We look for the strain along [100] under uniaxial stress that brings the volume per atom of TiNiSiGe (Pm) to 14.000 Å³, allowing a deviation of 0.006 Å³. The runs are PBEsol calculations carried out in VASP 6.6.1. Here the available settings are 0, +1, +2 and +3 %, and results exist for no others.

We begin at 0 % and obtain 13.931 Å³. We know that stretching a crystal usually gives it more volume. With the value so far too low, this tells us to continue with +2 %, and that run yields 14.003 Å³. This is within the tolerance, so the search ends here after two runs.